# Selecting from crystals that contain carbon by mean nearest-neighbour distance

One at a time, 16 crystals that contain carbon are calculated with SevenNet-0 in SevenNet until one has a mean nearest-neighbour distance of 1.509 Å, within 0.020 Å.

The candidates and their known mean atomic mass are as follows:

| candidate | mean atomic mass (u) |
|---|---|
| Nb2Cr2CN (P4mm) | 53 |
| Nb2Si2C3 (I4/mmm) | 40 |
| Si3PbC4 (P3m1) | 42 |
| TiTa2C3 (P-3m1) | 74 |
| Si7Ge4C (Cm) | 42 |
| Nb4BP2C (P-3m1) | 57 |
| TaW3C2 (P6_3/mmc) | 126 |
| TiCr2MoC2 (P4mm) | 45 |
| Ti3Ta3Si2C4 (P3m1) | 66 |
| Si3CO8 (P3m1) | 19 |
| Sc3CoBC3 (Cm) | 30 |
| WSi2C3 (P3m1) | 46 |
| Nb4Cr4CN3 (Amm2) | 53 |
| Al4C3 (R-3m) | 21 |
| Sc3IrC4 (Immm) | 47 |
| Ti4CN2 (I4/mmm) | 33 |

Among crystals that contain carbon, a higher mean atomic mass mostly goes with a larger mean nearest-neighbour distance, according to earlier results. The search uses this. For Nb4Cr4CN3, the first candidate, the mean nearest-neighbour distance is 2.054 Å. This is above the target. A candidate with a lower mean atomic mass should help, and Si3CO8 has one, at 19 u. Its result is 1.509 Å. Being close enough to 1.509 Å, this crystal ends the search.